Finding the strain along [100] under uniaxial stress that gives TaAlRu2 (P4/mmm) a chosen volume per atom

We want the strain along [100] under uniaxial stress at which TaAlRu2 (P4/mmm) has a volume per atom of 14.749 Å³, within 0.010 Å³. To find it, runs are made with PBE in VASP 6.6.1. Only the settings -1.5, -0.75, 0, +0.75 and +1.5 % are available for calculation.

The first run, at 0 %, gives 14.804 Å³.

The current value is too high. It is known that stretching a crystal usually gives it more volume, so the appropriate next step is -0.75 %, for which the value is 14.749 Å³. Since this is close enough to 14.749 Å³, the search ends at this point.